# Screening crystals that contain europium for a target mean nearest-neighbour distance

The question is which of 13 crystals that contain europium reaches a mean nearest-neighbour distance of 2.462 Å, within 0.050 Å. Candidates are calculated one after another using PET-OMat-S in UPET 0.3.1.

For guidance, the known mean atomic mass of all candidates:

| candidate | structure | mean atomic mass (u) |
|---|---|---|
| EuB6 | Pm-3m | 31 |
| SrEuZrHfO6 | F-43m | 61 |
| KEuHfWO6 | F-43m | 65 |
| BaEuTi2O6 | P4/mmm | 48 |
| EuPd2Ge2 | P4/nmm | 102 |
| KEuHfCrO6 | F-43m | 52 |
| EuGeN2 | P3m1 | 63 |
| EuAl4 | I4/mmm | 52 |
| EuMg2Bi2 | P-3m1 | 124 |
| EuGeP2 | P3m1 | 72 |
| Eu2InHg | Heusler | 155 |
| NaEuZn2 | P4/mmm | 76 |
| EuAl2In2 | Imm2 | 87 |

Among crystals that contain europium, a higher mean atomic mass has mostly gone with a larger mean nearest-neighbour distance in earlier results, so that guides which candidate to try.

The first candidate is KEuHfWO6. Its mean nearest-neighbour distance comes out as 2.189 Å. That is below the target, so the next candidate should have a higher mean atomic mass: EuAl2In2, whose mean atomic mass is 87 u. It gives 2.861 Å. The value lies above the target. A lower mean atomic mass is called for, and EuGeP2, at 72 u, gives 2.460 Å. That matches the target of 2.462 Å within the tolerance. Search done after three runs.